Finding the right biaxial strain in the (100) plane for the band gap of CsPbBrCl2 (P4/mmm)

This search looks for the biaxial strain in the (100) plane that gives CsPbBrCl2 (P4/mmm) a band gap of 1.85 eV, within 0.01 eV. Each run is a calculation with revPBE+D3(BJ) in PySCF. The crystal structures were relaxed beforehand with PBE. The calculations could be run only at -2.4, -1.2, 0, +1.2 and +2.4 %.

A first run at 0 % returns 1.96 eV. So far the value is too high. To learn which way to move, we also run at −1.2 %. That gives 1.93 eV.

That was the right direction, just too short a step. So we push on to −2.4 %. The result is 1.86 eV. That counts as a match for 1.85 eV. The search stops after three runs.